# Which pressure brings WMoTe4 (P-6m2) to the desired band gap

For WMoTe4 (P-6m2), the aim was to find the pressure at which the band gap reaches 0.596 eV, to within 0.010 eV. The calculations were made with rev-vdW-DF2 in CP2K. Runs are possible only at the following settings: 0, 1.5, 3, 4.5 and 6 GPa.

I began at 0 GPa, which gave 0.752 eV. With the extreme setting of the first run giving too high a result, every remaining candidate lay on a single side of it. Of these, 3 GPa was tried next, and the calculation returned 0.603 eV. As this is within the tolerance, no further runs were needed. The search took two runs in total.